Tuning the lattice parameter a of HfTi2TaSi4 (Pmm2) by pressure

Task: find the pressure at which HfTi2TaSi4 (Pmm2) has a lattice parameter a of 3.61 Å (tolerance 0.01 Å). Calculations are run with MACE-MPA-0 in MACE. The available settings are limited to 0, 3, 6 and 9 GPa.

The search begins at 0 GPa, which gives 3.65 Å. Result so far: too high. It is known that pressure usually shortens the lattice parameters. Accordingly, 6 GPa was run next and gave 3.63 Å. Not far enough yet. The next run is at 9 GPa: 3.61 Å. The value is within the tolerance, and the search was stopped here, after three runs.